Biaxial strain in the (100) plane and the mean nearest-neighbour distance of IrRu3 (Imm2)

The aim is to find the biaxial strain in the (100) plane at which the mean nearest-neighbour distance of IrRu3 (Imm2) reaches 2.656 Å, within 0.003 Å. Calculations with PBEsol in Quantum ESPRESSO 7.5 are used to answer this. Calculations are available only at -1.6, -0.8, 0, +0.8 and +1.6 %, so the question can be answered only for these settings.

Starting at 0 %, the calculation returns 2.639 Å.

Given that stretching a crystal usually moves its atoms apart, and that the present value is too low, the setting +0.8 % follows. Its result is 2.654 Å.

With this value inside the tolerance, no further runs are needed.